Which of the crystals of space group P6_3 has the wanted density

To find which of 11 crystals of space group P6_3 had a density of 3.884 g/cm³ (tolerance 0.090 g/cm³), I calculated the density candidate by candidate using UPET with PET-OMat-S. The table below gives the known mean atomic mass of each candidate.

| candidate | mean atomic mass (u) |
|---|---|
| FeI3O9 | 44.66 |
| LiIO3 | 36.37 |
| TiGeO4 | 30.75 |
| SnSiO4 | 35.13 |
| Y3AlNiS7 | 48.07 |
| TiSnO4 | 38.43 |
| La3AgSiS7 | 64.76 |
| KAlSiO4 | 22.59 |
| SiGeO4 | 27.45 |
| SiCO4 | 17.35 |
| AlI3O9 | 42.44 |

I relied on a trend seen in earlier results for crystals of space group P6_3: a higher mean atomic mass mostly came with a higher density.

My first pick was TiGeO4, with a result of 2.307 g/cm³.

The result was below the target, so the next candidate needed a higher mean atomic mass. I chose Y3AlNiS7 (48.07 u), which gave 3.921 g/cm³.

Since that was close enough to 3.884 g/cm³, this crystal was the one sought.